# Selecting a crystal by effective hole mass from among crystals of space group I-4m2 that contain nitrogen

Among 8 crystals of space group I-4m2 that contain nitrogen, we look for one whose effective hole mass lies within 0.030 mₑ of 0.318 mₑ. The calculations use GPAW at the r2SCAN level, one candidate at a time. Earlier calculations give the following values of band gap for the candidates.

| candidate | band gap (eV) |
|---|---|
| CaMgHN | 1.83 |
| AlB2N3 | 3.88 |
| AlB2PN2 | 1.42 |
| CaMgNF | 1.37 |
| AlGa2As2N | 0.38 |
| ZrBN2Cl | 2.98 |
| HfBN2Cl | 3.32 |
| TiBN2Cl | 1.55 |

The search draws on a trend seen in earlier results for crystals of space group I-4m2 that contain nitrogen, where a larger band gap mostly comes with a larger effective hole mass.

First, HfBN2Cl is calculated, giving 1.029 mₑ.

As the value exceeds the target, a crystal with a smaller band gap is chosen next. This is CaMgNF, at 1.37 eV, and the result is 0.936 mₑ.

Since the value is too high, AlGa2As2N is tried next because of its smaller band gap of 0.38 eV. Its result is 0.155 mₑ.

The search ends here without a match. On the basis of the results so far and the rule guiding the search, the wanted crystal should have a band gap between 0.38 eV and 1.37 eV, but none of the candidates not yet calculated falls in that range. The closest result was that of AlGa2As2N, at 0.155 mₑ.